For a set of 12 crystals of space group Pmmm, the task is to find one with a Debye temperature of 198.1 K, within 20.0 K. Candidates are calculated one by one with PET-OMat-S in UPET 0.3.1. Earlier calculations give the following values of volume per atom for the candidates.

\begin{tabular}{lr}
\hline
candidate & volume per atom (Å³) \\
\hline
Cs2SnPbI3Cl3 & 44.3 \\
SnPb3TeSe2S & 30.0 \\
YSc2InN4 & 12.8 \\
MnFe2Ni5Ir4 & 12.4 \\
Sc2AlGaN4 & 10.5 \\
CsGeI2Cl & 39.3 \\
Ta3Nb4W & 18.0 \\
MnFeCoPd & 13.4 \\
RhIrWMo & 15.0 \\
FeCoPd2 & 13.6 \\
NiPtIr2 & 13.9 \\
Fe2Ni5Pt & 11.7 \\
\hline
\end{tabular}

Among crystals of space group Pmmm, a larger volume per atom has mostly come with a lower Debye temperature in earlier results. The search used this to decide which candidate to try.

Fe2Ni5Pt is calculated first, with a result of 430.9 K. Too high, so a crystal with a larger volume per atom is tried: SnPb3TeSe2S, at 30.0 Å³, which gives 185.3 K. The result matches the target of 198.1 K within the tolerance, so this crystal is the one sought.